The in-plane stress of CoPt7 (Fm-3m) depends on the biaxial strain in the (001) plane. We look for the biaxial strain in the (001) plane at which it equals 1.0 GPa, within 0.3 GPa. All runs use SevenNet-0 in SevenNet 0.13.0. Runs are possible only at the settings -2, -1, +1 and +2 %.

At -1 %, the calculation gives -1.5 GPa.

We have a value that is too low. It is known that more stretching needs more tensile stress. That points the search toward +2 %. With +2 % we obtain 2.2 GPa.

We draw a straight line through the last two results. It meets the target near +1.0 %. We run at +1 %, the closest setting, and get 1.2 GPa.

The value matches the target within the tolerance. The search is complete after three runs.